The question here is which of 12 crystals of space group P6_3mc has a density of 9.79 g/cm³, to within 0.30 g/cm³. I calculated the density of the candidates one after another with PBE, using VASP.

I list below the mean atomic mass of each candidate, which is known in advance.

| candidate | mean atomic mass (u) |
|---|---|
| YAuGe | 119.5 |
| TaC | 96.5 |
| LaAuGe | 136.2 |
| CdHOF | 37.1 |
| NbGaC2 | 46.7 |
| SiGeO4 | 27.5 |
| Ge3C | 57.5 |
| ScAuGe | 104.9 |
| HfTaC2 | 95.9 |
| SrCaMg4 | 37.5 |
| TiSi2C3 | 23.3 |
| Ga2InAs3 | 79.8 |

I chose candidates using a trend seen in earlier results for crystals of space group P6_3mc: those with a higher mean atomic mass mostly also have a higher density. The search opened with TiSi2C3, which yielded 3.41 g/cm³. The result lies below the target, which calls for a higher mean atomic mass. I took TaC, at 96.5 u, and its calculation gave 11.37 g/cm³. A straight line through the last two results puts the target at a mean atomic mass of about 82.0 u. Of the remaining candidates, Ga2InAs3 comes closest, at 79.8 u, and it gave 5.16 g/cm³. Drawing a straight line through the two most recent points, I expect the target at a mean atomic mass of roughly 92.3 u. I therefore calculated HfTaC2, whose mean atomic mass of 95.9 u is the closest left, and obtained 10.84 g/cm³. After four runs, the search ends without a match. The results so far, together with the rule that guided the search, place the wanted crystal at a mean atomic mass between 79.8 u and 95.9 u, yet none of the untried candidates falls in that interval. The closest value I obtained was 10.84 g/cm³, for HfTaC2.